Calculations with LDA, run in CP2K, are used to find the pressure that brings the volume per atom of Mg2Zn3O5 (I-4m2) to 11.18 Å³, allowing 0.04 Å³ either way. Any answer has to come from a short list, since runs are available at 0, 3, 6 and 12 GPa and nowhere in between.

A first calculation at 0 GPa comes out at 11.60 Å³. Because pressure lowers the volume per atom, a value that is too high points towards 3 GPa. Running that setting yields 11.37 Å³.

If the last two results are joined by a straight line, the target lies at about 5.5 GPa. The nearest setting available, 6 GPa, gives 11.16 Å³. This falls within the tolerance of the target, and the search ends after three runs.